## Status of the search among crystals that contain nitrogen for a wanted band gap

I have 11 crystals that contain nitrogen to choose from, and I want one with a band gap of 4.085 eV within 0.100 eV. I compute the band gap for one candidate at a time, with RPBE in Elk. The starting point was a set of structures relaxed earlier with PBE. The mean atomic mass of each candidate is already known and is listed below.

| candidate | mean atomic mass (u) |
|---|---|
| Zr5CN4 (R-3m) | 52.4 |
| Sc2InN3 (Immm) | 41.1 |
| YGaN2 (P-4m2) | 46.7 |
| Y2InN3 (Immm) | 55.8 |
| ScGaN2 (P-4m2) | 35.7 |
| Y2ScAlN4 (R-3m) | 38.2 |
| NbMoN2 (P-3m1) | 54.2 |
| AlN (wurtzite) | 20.5 |
| Al2InN3 (Immm) | 35.1 |
| ZnBi3N (Pm-3m) | 141.3 |
| GaSbN2 (P-4m2) | 54.9 |

To choose the next candidate, I relied on earlier results for crystals that contain nitrogen: in these, a higher mean atomic mass mostly comes with a smaller band gap.

The first candidate is ZnBi3N, with a band gap of 0.000 eV.

The value is below the target. I therefore chose Sc2InN3, with its lower mean atomic mass of 41.1 u, and got 1.204 eV.

Since the result is too low, I moved to AlN, whose mean atomic mass is lower at 20.5 u. The result is 4.035 eV.

This crystal is the one that matches the target of 4.085 eV, so the search is complete.